Screening crystals of space group P-3m1 that contain copper for a target density

The question is which of 11 crystals of space group P-3m1 that contain copper has a density of 9.50 g/cm³, within 0.20 g/cm³. The density is calculated for one candidate at a time with PBEsol in Quantum ESPRESSO 7.5.

For each candidate, the mean atomic mass is already available:

```
candidate,mean atomic mass (u)
In4CoCu7,80.3
GaInCu2O4,47.0
Mn9Cu3CN2,48.3
CuAu3Sn4,141.2
GaIn3Cu4O8,49.8
MgCu2SiO4,30.4
Co2NiCu3,61.2
Cu3Au5Sn8,132.8
Cu9Au2Pt,96.7
Al2Cu,39.2
MgHfCu2S4,57.3
```

The choice was guided by a trend seen in earlier results for crystals of space group P-3m1 that contain copper: a higher mean atomic mass mostly comes with a higher density.

Starting with CuAu3Sn4, a value of 10.97 g/cm³ is found. The value is too high. A candidate with a lower mean atomic mass, Cu3Au5Sn8 at 132.8 u, was calculated next and yields 10.59 g/cm³. A linear estimate from the last two results places the target near a mean atomic mass of 108.7 u. The closest remaining candidate is Cu9Au2Pt, at 96.7 u, which gives 12.78 g/cm³. For Cu9Au2Pt, the result went the wrong way despite its mean atomic mass. Other factors besides mean atomic mass clearly play a part, so further candidates are calculated. To bring the result down, GaIn3Cu4O8 was tried, having a lower mean atomic mass of 49.8 u. It gives 6.41 g/cm³. Taking the last two results as a straight line, the target corresponds to a mean atomic mass of roughly 72.6 u. In4CoCu7 (80.3 u) is the nearest remaining candidate, and 9.40 g/cm³ is obtained for it. This is therefore the crystal that was being looked for, with the target of 9.50 g/cm³ met within tolerance.